Here we search 13 crystals of space group P2_1/c for a refractive index at 589 nm with excitons of 2.40, to within 0.02. Each candidate is calculated in turn with HSE06+BSE, using VASP 6.6.1. Structure relaxation was done separately, with HSE06+D3, ahead of the calculations reported here. Each candidate's mean atomic mass is already available. Here they are.

| candidate | mean atomic mass (u) |
|---|---|
| H4SeCN2 | 15.4 |
| H4CN2O | 7.5 |
| GeH3F | 18.9 |
| H3CF | 6.8 |
| MgH6C2 | 6.0 |
| TeH4CN2 | 21.5 |
| H4CSN2 | 9.5 |
| H4C5 | 7.1 |
| HgH6C2 | 25.6 |
| GeS2 | 45.6 |
| CdH6C2 | 15.8 |
| ZnH6C2 | 10.6 |
| SiH3F | 10.0 |

For crystals of space group P2_1/c, earlier data suggest the mean atomic mass and the refractive index at 589 nm with excitons mostly rise together: a higher mean atomic mass usually means a higher refractive index at 589 nm with excitons. This steers the search.

1. The search opens with SiH3F, and the result is 1.60.
2. Below target. Next is GeS2, chosen for its higher mean atomic mass (45.6 u), and it gives 2.40.

That matches 2.40 closely enough, so this crystal is the one.